Adjusting the biaxial strain in the (0001) plane to obtain a chosen mean nearest-neighbour distance for WTeSe (P-6m2)

At which biaxial strain in the (0001) plane does the mean nearest-neighbour distance of WTeSe (P-6m2) come to 2.647 Å, within 0.001 Å? This is determined here by calculations with PBE+D3(BJ), carried out in VASP. Only the settings 0, +1, +2 and +3 % were available for the runs.

A first calculation at +1 % returns 2.638 Å. At this point the result is too low. It is known that stretching a crystal usually moves its atoms apart. This points the search toward +3 %, where the value is 2.651 Å. A straight line through the last two runs reaches the target at about +2.4 %. The nearest available setting is +2 %, which gives 2.645 Å. Both neighbouring settings, +2 % and +3 %, miss the tolerance, although the target of 2.647 Å lies between their results. The search therefore reports +2 % as the closest, with 2.645 Å. Interpolating linearly between the two results gives an estimate of about +2.3 %.